We look for the strain along [100] under uniaxial stress that brings the mean nearest-neighbour distance of ScNbO4 (Cmmm) to 2.0005 Å, within 0.0010 Å, calculating each setting with PBEsol in VASP 6.6.1. We can only run the calculations at -1.6, -0.8, 0, +0.8 and +1.6 %.

Run one is at +0.8 %. It gives 1.9970 Å. Our value is too low, and stretching a crystal usually moves its atoms apart. The search therefore moves to +1.6 %, where we get 2.0025 Å. We end the search without a match. The neighbouring settings +0.8 % and +1.6 % bracket the target of 2.0005 Å, yet both miss the tolerance. +1.6 % comes closest, giving 2.0025 Å, and a linear estimate puts the target at about +1.31 %.